The biaxial strain in the (0001) plane at which the in-plane stress of BiSbTeSe2 (R3m) equals -0.43 GPa within 0.09 GPa is sought. Calculations are carried out with PET-OMat-S+D3(BJ) in UPET. The available settings are limited to -1.5, -0.75, +0.75 and +1.5 %, and no runs are possible at other values.

Starting at +1.5 %, the first result is 0.87 GPa.

So far the result is too high. It is known that more stretching needs more tensile stress. The search is therefore moved to -0.75 %, and -0.40 GPa is obtained.

This is within the tolerance around the target of -0.43 GPa, and the search is ended after two runs.